At which biaxial strain in its plane does the ionisation energy of Hf6TeSeS10 (single layer) reach 5.859 eV, within 0.010 eV? We answer this with PBE calculations in GPAW 26.7.0. The available settings are 0, +1, +2 and +3 %. No other settings can be run.

First run: +1 %, giving 5.776 eV. The result falls short of the target. With one point the direction is unknown, so we try +2 %, which gives 5.859 eV. This lies within the tolerance. The search stops here, after two runs.